Of 12 crystals that contain indium, one with a formation energy of −0.24 eV/atom, within 0.03 eV/atom, is sought. Each candidate is calculated in turn with SCAN in VASP. Known in advance, the mean atomic mass of every candidate:

```
candidate   structure  mean atomic mass (u)
AlInP2            R3m                    51
In3AsPN          P3m1                    77
GaIn3SbAs3         Pm                    95
Li2InRhO4       P-3m1                    37
GaInP2           P3m1                    62
Li2LaIn       Heusler                    67
AlInAsP           R3m                    62
Ti4InSnC2       P-6m2                    56
In4Au3Sn2       P-3m1                   143
AlGaInAs3        Imm2                    73
GaInTe2        P4/mmm                   110
GaInSb2          P3m1                   107
```

For crystals that contain indium, earlier results indicate that mean atomic mass and formation energy mostly rise together: a higher mean atomic mass usually means a higher formation energy. The next candidate is picked on this basis.

First candidate: AlInP2, with a formation energy of −0.51 eV/atom.

Too low, so a crystal with a higher mean atomic mass is next: AlGaInAs3, with mean atomic mass 73 u. It gives −0.42 eV/atom.

Estimate (straight line, last two results): mean atomic mass of 117 u. Remaining candidate closest to it: GaInTe2, 110 u. Result: −0.22 eV/atom.

This meets the target of −0.24 eV/atom, so the search ends with this crystal.